**On the choice of biaxial strain in the (100) plane for a given in-plane stress of AlGaIn2P4 (I-4)**

Calculations with PET-MAD-S 1.6, performed in UPET 0.3.1, are used to determine the biaxial strain in the (100) plane at which the in-plane stress of AlGaIn2P4 (I-4) equals -2.14 GPa to within 0.20 GPa. Calculations are available only at the following settings: -2, -1, +1 and +2 %.

Starting at +2 %, one obtains 1.97 GPa. So far the value is too high. It is known that more stretching needs more tensile stress. The search therefore moves to +1 %, and the result is 1.04 GPa.

Drawing a straight line through the two most recent points, one expects the target at roughly -2.4 %. The run at -2 %, the nearest available setting, gives -2.10 GPa. This value satisfies the tolerance, and the search therefore ends.